Among 15 films with (100) faces, we look for one whose ionisation energy comes to 7.3 eV, allowing 0.2 eV either way. We calculate the ionisation energy with HSE06@PBE in GPAW, one crystal at a time. These calculations did not relax the structures themselves. The structures had already been relaxed with PBE. Here are the candidates together with their band gaps, taken from earlier calculations.

<table>
<tr><th>candidate</th><th>crystal structure</th><th>film</th><th>band gap (eV)</th></tr>
<tr><td>Ga2AsP(100)</td><td>C2/m</td><td>13.1 Å</td><td>0.70</td></tr>
<tr><td>SrAgSeF(100)</td><td>P4/nmm</td><td>6.3 Å</td><td>1.43</td></tr>
<tr><td>Al5As2P3(100)</td><td>Imm2</td><td>4.0 Å</td><td>2.91</td></tr>
<tr><td>Mg3ZnO4(100)</td><td>I4/mmm</td><td>4.3 Å</td><td>3.90</td></tr>
<tr><td>CaPbB4C4(100)</td><td>I422</td><td>10.8 Å</td><td>1.04</td></tr>
<tr><td>PbSbBrO2(100)</td><td>I4mm</td><td>3.9 Å</td><td>3.52</td></tr>
<tr><td>SiO2(100)</td><td>Pna2_1</td><td>10.3 Å</td><td>4.16</td></tr>
<tr><td>CdSO4(100)</td><td>Pmn2_1</td><td>16.4 Å</td><td>4.63</td></tr>
<tr><td>ZnO(100)</td><td>P4_2/mnm</td><td>11.2 Å</td><td>2.65</td></tr>
<tr><td>Al3AsP2(100)</td><td>I-4m2</td><td>9.9 Å</td><td>1.58</td></tr>
<tr><td>Na3HF2(100)</td><td>C2/m</td><td>5.0 Å</td><td>4.14</td></tr>
<tr><td>Li2AgSb(100)</td><td>Cmcm</td><td>12.1 Å</td><td>0.73</td></tr>
<tr><td>SnSiO4(100)</td><td>P2_1</td><td>9.3 Å</td><td>4.25</td></tr>
<tr><td>KMgAs(100)</td><td>P4/nmm</td><td>6.9 Å</td><td>1.12</td></tr>
<tr><td>Al5As4P(100)</td><td>Imm2</td><td>8.0 Å</td><td>1.93</td></tr>
</table>

Among films with (100) faces, a larger band gap mostly goes together with a higher ionisation energy, as earlier results show. This gives us a useful hint for choosing the next candidate. We begin the search with Ga2AsP(100). The result is 4.8 eV. Too low. So the next pick has a larger band gap. ZnO(100), with 2.65 eV, gives 7.2 eV. We can stop here: this crystal meets the target of 7.3 eV.